In this exercise we look for the strain along [111] under uniaxial stress at which In2Ge2O7 (Fd-3m) has a volume per atom of 10.950 Å³, within 0.006 Å³. The calculations are done with PBE in Quantum ESPRESSO. The setting cannot be varied freely here, because results can be obtained at -1.2, 0, +1.2 and +2.4 % and at no other values.

Starting at -1.2 %, we find 10.874 Å³.

At this stage the value is too low. It is known that stretching a crystal usually gives it more volume, and so the setting +1.2 % should bring the value closer to the target. The run gives 10.947 Å³. At +1.2 % we obtain 10.947 Å³, within the tolerance of the target, and the search is complete after two runs.